# Screening crystals of three elements for a target density

Aim: a crystal among 11 crystals of three elements with a density of 4.144 g/cm³, within 0.200 g/cm³. Method: LDA in GPAW 26.7.0, one candidate at a time. The table lists the known mean atomic mass of each candidate.

| candidate | mean atomic mass (u) |
|---|---|
| Zn2SeS (P-4m2) | 60.45 |
| Zn2TeSe (P3m1) | 84.33 |
| AlAuS2 (P-3m1) | 72.02 |
| ScInN2 (P3m1) | 46.95 |
| LiGaO2 (Pna2_1) | 27.17 |
| CuRhO2 (R-3m) | 49.61 |
| LiNbO3 (cubic perovskite) | 29.57 |
| IrMoSi (half-Heusler) | 105.42 |
| YZnPb (half-Heusler) | 120.50 |
| Mo3Si5C8 (P3m1) | 32.77 |
| Be4Te3Se (P-4m2) | 62.23 |

Earlier results for crystals of three elements show that those with a higher mean atomic mass mostly have a higher density. I use this to guide the choice of the next candidate.

I begin with YZnPb and obtain a density of 8.555 g/cm³. With the result above the target, I go to a lower mean atomic mass and calculate Zn2SeS (60.45 u). It gives 5.033 g/cm³. I estimate with a straight line through the last two results that the target lies at a mean atomic mass of about 45.29 u. The nearest remaining candidate, ScInN2 (46.95 u), gives 5.474 g/cm³. The result for ScInN2 moved away from the target, against the rule of thumb. The mean atomic mass is clearly not all that counts. I continue the search. Since the result exceeds the target, I choose LiGaO2, with a lower mean atomic mass of 27.17 u. It yields 4.194 g/cm³. The result is close enough to 4.144 g/cm³, so this crystal is my answer.